Matching a wanted band gap within crystals of space group R3m

The goal is a band gap of 3.8 eV, with a tolerance of 0.1 eV. We go through 8 crystals of space group R3m one at a time and calculate the band gap with HSE06 in the unnamed plane-wave code. A relaxation with r2SCAN precedes these calculations and supplies the crystal structures. Below, each candidate appears with its known mean atomic mass.

| candidate | mean atomic mass (u) |
|---|---|
| Ga7As6P | 69.18 |
| Si7Sn3 | 55.27 |
| Ga5SbAs3P | 72.61 |
| In7Sb6As | 114.94 |
| MgGaInO4 | 38.98 |
| In7Sb3As4 | 104.91 |
| In7As6P | 91.73 |
| YSc2AlN4 | 32.73 |

The search draws on earlier results for crystals of space group R3m, which show that a higher mean atomic mass mostly comes with a smaller band gap.

A calculation on In7Sb3As4 opens the search and returns 0.0 eV.

To bring the result up toward the target, we choose a lower mean atomic mass: MgGaInO4 with 38.98 u, giving 3.8 eV.

This crystal is the one the search looks for, so the search ends here.